### Target lattice parameter b of SiGe (Pmma) reached through the pressure

The aim is a lattice parameter b of 3.95 Å for SiGe (Pmma), within 0.01 Å. The pressure required is searched for with SevenNet-l3i5 in SevenNet 0.13.0. Calculations are available for 0, 1.5, 3 and 6 GPa only.

Starting at 3 GPa, a value of 3.90 Å is obtained. It is known that pressure usually shortens the lattice parameters. As the current value is too low, 0 GPa is run next and gives 3.95 Å. The target of 3.95 Å is met within the tolerance, and the search is stopped.